The search looks for the pressure that brings the basal-plane product of resistivity and mean free path of ReB2 (P6_3/mmc) to 16.56 ×10⁻¹⁶ Ω m² within 0.04 ×10⁻¹⁶ Ω m², using PBEsol calculations in the unnamed code. The available settings are 0, 4, 8, 12 and 16 GPa. Runs at other settings are not possible.

The search starts at 12 GPa with a result of 16.70 ×10⁻¹⁶ Ω m². The value is too high. With only one run the direction is unknown, so the next run probes 8 GPa and gives 16.89 ×10⁻¹⁶ Ω m². The last two runs give a linear estimate of about 14.9 GPa, so the next run is at 16 GPa, the nearest available setting. It gives 16.58 ×10⁻¹⁶ Ω m². This is within the tolerance, so the search ends.